Which of the crystals of space group Cm has the minimum direct gap we need

Here is the search for a minimum direct gap of 0.53 eV, within 0.04 eV, among 13 crystals of space group Cm. The minimum direct gap was calculated for one candidate at a time, with r2SCAN+D3(BJ) in VASP 6.6.1. For each candidate, the formation energy is known from earlier work, and I've listed it below.

```
candidate     formation energy (eV/atom)
Mo3TeSe5                         -0.6676
W2TeSe2S                         -0.5457
Ga3In3Te4Se2                     -0.4762
Pt2Sn2SeS7                       -0.5475
Mg4I5Br3                         -1.6205
W3Se2S4                          -0.8534
W2Se3S                           -0.7006
Sb4Te3Se2S                       -0.2229
Ga3InSe4                         -0.6571
Hf2Sn2Se5S3                      -1.0816
Bi4TeSe5                         -0.4108
Ga4TeSeS2                        -0.6386
Bi5SbTe9                         -0.2498
```

Earlier results for crystals of space group Cm show that those with a higher formation energy mostly have a smaller minimum direct gap, and I used that to guide the choice. Ga3In3Te4Se2 was calculated first and gave a minimum direct gap of 0.87 eV. With the result too high, I turned to Bi4TeSe5, which has a higher formation energy (-0.4108 eV/atom), and obtained 0.55 eV. So this is the crystal in question, and the search ended after two runs.